The aim was to find which of 8 crystals that contain chlorine had a minimum direct gap of 3.744 eV, within 0.050 eV. The minimum direct gap was calculated for one candidate at a time with PBE0 in PySCF. Before these calculations, the structures had been relaxed with PBE+D3(BJ).

The candidates, with their mean atomic mass as already known:

```
candidate,mean atomic mass (u)
AlCl3 (C2/m),33
TiSnN2Cl2 (Pmm2),44
ZnCdNCl (P3m1),57
HfTiN2Cl2 (Pmm2),54
Al2Se2BrCl (Pmm2),55
BiTeCl (P6_3mc),124
ZnPbNCl (P3m1),81
LiAlCl4 (P-4m2),29
```

The choice was guided by earlier results for crystals that contain chlorine, in which a higher mean atomic mass mostly went with a smaller minimum direct gap.

The calculation for ZnPbNCl, taken first, gave 3.354 eV. Being too low, the result pointed to a lower mean atomic mass. ZnCdNCl (57 u) was calculated next and gave 0.828 eV. Against the rule of thumb, ZnCdNCl took the result further from the target. The mean atomic mass was clearly not the only factor, and the search continued. Since the value fell short of the target, LiAlCl4, with its lower mean atomic mass of 29 u, was taken next, giving 3.723 eV. Its result matched 3.744 eV within the tolerance, which made it the crystal looked for.